We want to find, among 11 crystals of space group P2/m, one with a density of 12.856 g/cm³, give or take 0.400 g/cm³. Candidates are calculated one after another with r2SCAN in VASP 6.6.1. The table below gives the mean atomic mass of each candidate, which is already known.

| candidate | mean atomic mass (u) |
|---|---|
| SrNb2C2 | 59.5 |
| NbMoAs4 | 81.4 |
| Sr2ZrHfP4 | 71.1 |
| TiTa2W3 | 160.2 |
| CaBrCl | 51.8 |
| Li3Al5 | 19.5 |
| SiSn3O8 | 42.7 |
| ZrHf2C3 | 80.7 |
| Zr4SiN3 | 54.4 |
| Mg4ZrSnO8 | 31.1 |
| Hf5TiN6 | 85.4 |

Among crystals of space group P2/m, a higher mean atomic mass has mostly gone with a higher density in earlier results. We use this to choose the next candidate.

A first calculation, for Zr4SiN3, yields a density of 6.399 g/cm³. This is below the target, so we move to a crystal with a higher mean atomic mass, namely NbMoAs4 (81.4 u), which gives 7.687 g/cm³. The result is too low. Choosing a higher mean atomic mass, we take TiTa2W3, whose mean atomic mass is 160.2 u, and get 16.017 g/cm³. This is above the target, so we move to a crystal with a lower mean atomic mass, namely Hf5TiN6 (85.4 u), which gives 12.642 g/cm³. That matches the target of 12.856 g/cm³, and the search stops after four runs.